The question here is at which biaxial strain in the (010) plane the volume per atom of V2MnO6 (C2/m) reaches 10.510 Å³, within 0.020 Å³. We answer it with PBEsol calculations in VASP. Runs can be done at -3, -2, -1 and 0 %, but not at any setting in between or beyond.

We start at 0 % and get 10.811 Å³. The current result is too high. Given that stretching a crystal usually gives it more volume, the setting -2 % is the sensible next step, and it yields 10.517 Å³. This lies within the tolerance, and we stop here after two runs.